# Setting the band gap of ZrHfTi2O8 (C222) by way of the strain along [010] under uniaxial stress

At which strain along [010] under uniaxial stress does the band gap of ZrHfTi2O8 (C222) reach 2.54 eV, within 0.01 eV? Calculations with r2SCAN in VASP should answer this. The choice is limited to -3, -1.5, 0, +1.5 and +3 %. Settings in between can't be run.

A first run at 0 % comes out at 2.65 eV. The value is above the target. To see which way the setting acts, we try +3 % and get 2.76 eV. The last two runs, joined by a straight line, point to about −3.0 %. So the next run is at −3 %, the nearest setting available, and it gives 2.54 eV. That matches 2.54 eV within the tolerance, so no more runs are needed.

Below is a summary of the runs, in the sequence they were carried out.

```
strain (%)  band gap (eV)
0                    2.65
3                    2.76
−3                   2.54
```